### Picking out one of the zinc vacancies with a given defect formation energy

Among 15 zinc vacancies, which one has a defect formation energy of 6.1 eV, within 0.2 eV? We calculate the defect formation energy one candidate at a time with PBEsol in VASP.

To start with, this is the outward shift of the neighbours of each candidate from earlier calculations:

```
candidate	crystal structure	defect	mean outward shift of neighbours (Å)
Zn3CdHgS5	R3m	Zn vacancy (site 1 of 3), cell of 29 atoms	-0.037
Zn4SiGeO8	I-4	Zn vacancy, cell of 27 atoms	0.089
MgZnSiO4	I2_12_12_1	Zn vacancy, cell of 27 atoms	0.171
VZn3	Cu3Au type	Zn vacancy, cell of 31 atoms	-0.028
MgZn2CdO4	P3m1	Zn vacancy (site 1 of 2), cell of 31 atoms	0.172
MgZnSeS	P3m1	Zn vacancy, cell of 35 atoms	0.017
LiZn	CsCl type	Zn vacancy, cell of 31 atoms	-0.132
ZnCu2GeS4	I-42m	Zn vacancy, cell of 31 atoms	-0.142
Zn2SiO4	I-42d	Zn vacancy, cell of 27 atoms	0.100
Zn3Cd3SeS5	P3m1	Zn vacancy (site 1 of 3), cell of 35 atoms	0.030
Zn2CdHgS4	P3m1	Zn vacancy (site 2 of 2), cell of 31 atoms	-0.034
MgZnGe2O6	R3	Zn vacancy, cell of 39 atoms	0.080
LiNbZnO4	P4_122	Zn vacancy, cell of 27 atoms	0.098
ZnBe3SeO3	Pm	Zn vacancy, cell of 31 atoms	0.136
Zn6TeSe3S2	P3m1	Zn vacancy (site 5 of 6), cell of 35 atoms	-0.243
```

For zinc vacancies, earlier results show that the outward shift of the neighbours and the defect formation energy mostly rise together, with a larger outward shift of the neighbours going along with a higher defect formation energy, and that guides the search.

Our first pick is the Zn vacancy in ZnCu2GeS4. It comes out at 2.1 eV. Since that is too low, the Zn vacancy in Zn4SiGeO8, with a larger outward shift of the neighbours of 0.089 Å, is next. Result: 6.4 eV. Following a straight line through the last two results lands at an outward shift of the neighbours near 0.073 Å. The Zn vacancy in MgZnGe2O6, at 0.080 Å, is the nearest remaining match, and it gives 6.0 eV. So this is the crystal we were looking for.